**Pressure needed for a target minimum direct gap in SiBi12O20 (I23)**

The question is which pressure brings the minimum direct gap of SiBi12O20 (I23) to 2.631 eV, within 0.005 eV. It is answered with LDA in Quantum ESPRESSO 7.5. Structure relaxation was done with PBEsol prior to the calculations listed here. The data set covers 0, 3, 6 and 9 GPa and no other settings.

At 9 GPa, the first run gives 2.530 eV. The first result, from an end setting, was too low. Settings on one side are all that is left. We try 3 GPa next. The result is 2.592 eV. A linear estimate places the target at about -0.8 GPa. So the next run is at 0 GPa, which gives 2.630 eV. The result is within the tolerance, so no further run is needed.